### Finding the share of S replaced by Te at which HfSnS4 (P2/m) reaches a target density

Goal: find the share of S replaced by Te that gives HfSnS4 (P2/m) a density of 6.4 g/cm³, to within 0.1 g/cm³. Method: r2SCAN+D3(BJ) in VASP 6.6.1. The available settings are 0, 25, 50, 75 and 100 %. No other values can be run.

The search begins at 0 %, where the value is 5.2 g/cm³.

As the first run was made at an end of the range and fell short, there is just one direction left to explore. Trying 50 % gives 6.1 g/cm³.

Draw a straight line through the last two points. It hits the target near 67 %. The next run is at 75 % and gives 6.4 g/cm³.

Close enough. The search stops after three runs.